# Selection from crystals that contain gallium by minimum direct gap

Which of 12 crystals that contain gallium has a minimum direct gap of 1.51 eV, within 0.06 eV? Candidates are calculated one after another with PBEsol+D3 in SIESTA. Structures relaxed beforehand with r2SCAN were used. Known values of the mean atomic mass for all candidates are as follows.

| candidate | mean atomic mass (u) |
|---|---|
| GaAlP2 (P3m1) | 39.66 |
| Ga2In2GeO8 (C2/m) | 43.82 |
| Ga2AsP (Pmn2_1) | 61.34 |
| Ga5InP6 (P3m1) | 54.11 |
| Ga8GeSnO16 (P-1) | 38.66 |
| GaIn2P3 (P3m1) | 65.38 |
| GaAlN2 (P3m1) | 31.18 |
| Ga3InN4 (R3m) | 47.50 |
| AlGa2Ag3S6 (P31c) | 56.87 |
| AlGaAg2Te4 (I-4) | 102.86 |
| AlGa2In3P6 (Pm) | 58.06 |
| Ga2InN3 (R3) | 49.38 |

In choosing among the candidates, use is made of the observation that, for crystals that contain gallium, a higher mean atomic mass mostly goes with a smaller minimum direct gap.

A minimum direct gap of 1.42 eV is obtained for Ga2In2GeO8, the first candidate.

The result is too low. GaAlP2, whose mean atomic mass is lower at 39.66 u, follows and gives 1.49 eV.

The search among the crystals ends here, since this one fulfils the condition.